# Tuning the band gap of Ga2O3 (C2/m) by share of Ga replaced by Al

Using GPAW with HSE06@PBE, we searched for the share of Ga replaced by Al that brought the band gap of Ga2O3 (C2/m) to 4.46 eV, within a tolerance of 0.10 eV. The crystal structures had been relaxed with PBEsol before these calculations. Only the settings 0, 25, 50, 75 and 100 % were available for the calculations.

The starting point was 50 %, with a result of 5.16 eV.

The result exceeded the target. Since one run could not indicate the direction, a further run followed at 25 %, which gave 4.48 eV. This value fell within the tolerance, so the search was concluded after two runs.